## Which strain along [010] under uniaxial stress gives TaAlO4 (C2/m) the minimum direct gap we want

Goal: find the strain along [010] under uniaxial stress at which the minimum direct gap of TaAlO4 (C2/m) is 4.247 eV, give or take 0.009 eV. The calculations are done with PBE in Quantum ESPRESSO. The available settings are 0, +1.5, +3 and +4.5 %, and no others can be run.

The first result, at 0 %, is 4.425 eV. With the first run at one end of the range and its value too high, the remaining choices all lie on one side. Running +3 % gives 4.306 eV. A linear estimate from the last two runs gives about +4.5 %. The nearest setting we can use is +4.5 %, and it gives 4.244 eV. With that, the result is inside the tolerance and no further runs are needed.